Using SIESTA with PBE, a series of runs is made to locate the thickness of a film with (11-20) faces at which the surface energy of CaGa2 (P6/mmm) matches 1.03 J/m² to within 0.01 J/m². Only the settings 4.3, 6.5, 8.6 and 10.8 Å are available for these runs.

Run one is made at 4.3 Å and gives 0.91 J/m². Next is 8.6 Å, which gives 1.00 J/m². It was chosen because the first run, at an extreme of the range, gave a value below the target, so only one side of the range was left to search. The change was in the right direction but too small. A run further along, at 10.8 Å, gives 1.03 J/m². With this the target of 1.03 J/m² is met to within tolerance, and no further runs are needed.

A summary of the runs, in the order in which they were undertaken, is given in the following table.

| thickness (Å) | surface energy (J/m²) |
|---|---|
| 4.3 | 0.91 |
| 8.6 | 1.00 |
| 10.8 | 1.03 |